# Tuning the volume per atom of CaMoO4 (I4_1/a) by biaxial strain in the (001) plane

Runs with r2SCAN in the unnamed code search for the biaxial strain in the (001) plane that brings the volume per atom of CaMoO4 (I4_1/a) to 12.793 Å³, within 0.010 Å³. Runs are possible only at -1.5, -1, -0.5 and 0 %.

The first run, at 0 %, gives 12.953 Å³. Current value: too high. It is known that stretching a crystal usually gives it more volume. Accordingly, -0.5 % comes next and gives 12.873 Å³.

A straight line through the last two runs reaches the target near -1.00 %. The nearest available setting is -1 %, which gives 12.795 Å³. That is within the tolerance of the target, so the search ends.